Candidates: 11 crystals of four elements. Wanted: a maximum zone-centre phonon frequency without LO shift of 267.4 cm⁻¹, tolerance 10.0 cm⁻¹. The maximum zone-centre phonon frequency without LO shift is computed candidate by candidate with PET-OMAD-S in UPET. Earlier calculations give the mean nearest-neighbour distance for every candidate. These values are listed here.

| candidate | structure | mean nearest-neighbour distance (Å) |
|---|---|---|
| Be2HgTe2Se | I-4m2 | 2.4322 |
| Al3GaSb2As2 | Fmm2 | 2.5259 |
| Ge4Te2SeS | C2/m | 2.7751 |
| Hg6Te2SeS3 | P3m1 | 2.6014 |
| SnPb4Te2Se3 | Cm | 3.0757 |
| HfNiRuSi2 | I-4m2 | 2.4252 |
| Zr2V2ReW | C2/m | 2.7476 |
| ZrHf2TiSi4 | Pm | 2.5476 |
| Cd6Hg2Se5S3 | R3m | 2.7647 |
| HfNbWC3 | P3m1 | 2.2141 |
| Zn2Cd2Te3S | Cm | 2.5473 |

The search relies on earlier results for crystals of four elements. In these, the maximum zone-centre phonon frequency without LO shift is mostly lower where the mean nearest-neighbour distance is larger.

The search starts with Al3GaSb2As2, which gives 340.6 cm⁻¹. That is too high. Next comes a crystal with a larger mean nearest-neighbour distance: Hg6Te2SeS3, at 2.6014 Å. It gives 261.8 cm⁻¹. The target was 267.4 cm⁻¹. This crystal meets it. No further candidates are needed.